# Search among crystals of four elements for a given band gap

Question: which of the 10 crystals of four elements has a band gap of 4.706 eV, within 0.100 eV? The band gap is calculated with HSE06@PBE in GPAW, one candidate at a time. The crystal structures were relaxed beforehand with PBEsol. The mean atomic mass of each candidate is already known:

```
candidate   structure  mean atomic mass (u)
AlIn3AsP3        Aem2                  67.4
KLiNb2Se4       P-3m1                  68.5
CaMg2CdS4          Cm                  41.2
BaHf2PbO6      P4/mmm                  79.8
CaMg3CdO5        Imm2                  30.5
BaAl2B2O7         R32                  27.1
CsAgPb2Br6     P4/mmm                 113.5
Zn6CdHgS8        P3m1                  60.1
Al4SbAsP2          Cm                  45.8
K8Si3SnO12         Pm                  29.5
```

Earlier results for crystals of four elements show that those with a higher mean atomic mass mostly have a smaller band gap. This guides the choice among the candidates.

Starting with CaMg3CdO5, the band gap comes out as 3.890 eV. Too low, so a crystal with a lower mean atomic mass is next: BaAl2B2O7, with mean atomic mass 27.1 u. It gives 6.448 eV. Since the last result is too high, the next candidate has a higher mean atomic mass: K8Si3SnO12, at 29.5 u, giving 4.755 eV. The target is 4.706 eV, and this crystal meets it. Total: three runs.